### Pressure as a means of setting the lattice parameter b of Ba2CdGeO5 (Pmm2)

The aim is to find the pressure that brings the lattice parameter b of Ba2CdGeO5 (Pmm2) to 8.167 Å with a tolerance of 0.020 Å. Calculations are carried out at the revPBE level in SIESTA 5.4.2. No settings other than 0, 3, 6 and 12 GPa were included in the calculations.

An initial run at 0 GPa yields 8.590 Å. The present value is too high. Because pressure usually shortens the lattice parameters, the appropriate next setting is 3 GPa, and this yields 8.463 Å. The last two runs, joined by a straight line, indicate a setting of about 10.0 GPa. The nearest available choice is 12 GPa, returning 8.157 Å. The result agrees with 8.167 Å to within the tolerance, so the search ends here, after three runs in total.